At which biaxial strain in the (10-10) plane does the density of Si2GeSn (R3m) come to 4.071 g/cm³, within 0.020 g/cm³? The question was answered with PET-MAD-S 1.6 calculations carried out in UPET 0.3.1. Runs are available at -3, -1.5, 0, +1.5 and +3 % and at no other settings, which means the setting in question can only be one of these.

Starting at 0 %, the calculation gives 4.256 g/cm³. It is known that stretching a crystal usually lowers its density. With the current value too high, this pointed the search toward +1.5 %, and the run there gave 4.167 g/cm³. Drawing a straight line through the two most recent points puts the target at roughly +3.1 %, and the run at +3 %, the nearest available setting, yields 4.082 g/cm³. The result is within the tolerance of the target, which concludes the search.